Which of these 9 crystals that contain gallium has an effective hole mass of 0.21 mₑ, within 0.05 mₑ? The effective hole mass is calculated for one candidate at a time with PBEsol in VASP 6.6.1. From earlier calculations, we already know the minimum direct gap of every candidate. The table lists them.

| candidate | minimum direct gap (eV) |
|---|---|
| GaAlSb2 (Pmn2_1) | 0.661 |
| Ga2InBiO6 (P-3m1) | 1.679 |
| GaCuS2 (P6_3/mmc) | 0.542 |
| Zn3AlGaO6 (R3m) | 1.281 |
| YGa2BN4 (Cm) | 1.510 |
| Sc3Al4GaO12 (R3) | 4.587 |
| AlGa2SbAs2 (Cm) | 0.520 |
| Al5GaAs6 (Pmm2) | 1.317 |
| Al2GaIn3P6 (P3m1) | 0.802 |

For crystals that contain gallium, the minimum direct gap and the effective hole mass have mostly risen together in earlier results. So we pick candidates with that in mind. First up is YGa2BN4, with an effective hole mass of 1.39 mₑ. That is too high, so next is a crystal with a smaller minimum direct gap. This is AlGa2SbAs2, at 0.520 eV, and it gives 0.10 mₑ. The linear estimate is a minimum direct gap of about 0.604 eV. GaAlSb2, whose minimum direct gap is 0.661 eV, comes nearest and gives 0.10 mₑ. That is below the target. A crystal with a larger minimum direct gap should help, so Al2GaIn3P6 (0.802 eV) is next, giving 0.25 mₑ. Found it after four runs. The search ends.